Exercise: at which strain along [110] under uniaxial stress does the maximum zone-centre phonon frequency without LO shift of GaN (zinc blende) reach 548 cm⁻¹, within 1 cm⁻¹? We answer this with PBEsol calculations in Quantum ESPRESSO. Consider only -2.4, -1.6, -0.8 and 0 %, since runs at any other setting are not possible here.

Start with 0 %. The result is 537 cm⁻¹. At the outermost setting the value is too low. The remaining candidates all lie on one side, and the next is −1.6 %. This run gives 548 cm⁻¹. This meets the target of 548 cm⁻¹ within the tolerance. The search ends after two runs.